The volume per atom is calculated with SevenNet-l3i5 in SevenNet 0.13.0 for one candidate at a time, until one of 8 crystals of space group F222 gives 15.41 Å³ within 0.30 Å³.

For each candidate, the known mean atomic mass is given in the following table.

```
candidate   mean atomic mass (u)
TiTaSi4                    56.86
Cd2AuPtPb2                171.88
TiMoSi4                    42.69
Cd2NiAuPb2                149.15
TiNbSi4                    42.19
ZrFeN2Cl                   42.11
TiVSi4                     35.19
HfTaSi4                    78.63
```

The choice is guided by a trend seen in earlier results for crystals of space group F222: the mean atomic mass and the volume per atom mostly rise together.

1. A volume per atom of 24.11 Å³ is obtained for Cd2AuPtPb2, the first candidate.
2. The result is too high. TiTaSi4, whose mean atomic mass is lower at 56.86 u, follows and gives 14.51 Å³.
3. A straight line through the last two points meets the target at a mean atomic mass of about 67.64 u. The nearest remaining crystal is HfTaSi4 (78.63 u), which gives 15.28 Å³.

With three runs made in total, this crystal is identified as the one sought.